For MgO (rock salt), we search for the biaxial strain in the (001) plane that brings the band gap to 4.61 eV, accepting any result within 0.02 eV. All runs use PBE in VASP. Runs are available at -1.2, 0, +1.2 and +2.4 % and at no other settings.

At +2.4 %, the starting point, the calculation yields 4.15 eV. With the starting setting at the edge of what is available and its result below the target, the search can only proceed in one direction. It moves to +1.2 %, where the calculation returns 4.32 eV. From the last two results, a linear estimate places the target at roughly -0.8 %. The run at -1.2 %, the nearest available setting, yields 4.61 eV. This is within the tolerance, so the search is complete.

Below is a summary of all runs described in this section, in the order in which they were carried out.

```
strain (%),band gap (eV)
2.4,4.15
1.2,4.32
-1.2,4.61
```